## Finding the pressure that gives TiO2 (P4_2/nmc) the mean nearest-neighbour distance I want

The question is at which pressure the mean nearest-neighbour distance of TiO2 (P4_2/nmc) reaches 1.8867 Å, within 0.0005 Å, and PBEsol calculations in VASP are used to find it. We can run the calculation at 0, 4, 8 and 16 GPa and at no other setting.

The first run, at 16 GPa, gives 1.8813 Å.

At this point the result is too low. We know that pressure usually brings the atoms closer together, so the search moves to 4 GPa, and that run gives 1.8888 Å.

Drawing a straight line through the two most recent points puts the target near 7.4 GPa, so the next run is at 8 GPa, the closest setting available, and it yields 1.8866 Å.

That is within the tolerance of the target, so the search stops here.

All of the runs mentioned so far are collected below, in the order in which they were made.

| pressure (GPa) | mean nearest-neighbour distance (Å) |
|---|---|
| 16 | 1.8813 |
| 4 | 1.8888 |
| 8 | 1.8866 |